We search for the strain along [010] under uniaxial stress at which the minimum direct gap of Ge4TeSe2S (Pm) reaches 0.776 eV within 0.010 eV, computing each run with rev-vdW-DF2 in Quantum ESPRESSO. Runs are possible only at -3, -2, -1 and 0 %, and the search therefore stays within this set.

Starting at 0 %, we find 0.715 eV. With the first setting at the edge of the range and its value too low, the search has only one direction to go. It proceeds to -2 %, which gives 0.814 eV. A straight line through the last two runs reaches the target at about -1.2 %. The nearest available setting is -1 %, and it gives 0.753 eV. No setting meets the tolerance. The results for -2 % and -1 %, which are neighbours, bracket the target of 0.776 eV. We report -1 %, with 0.753 eV, as the closest, and linear interpolation places the target near -1.4 %.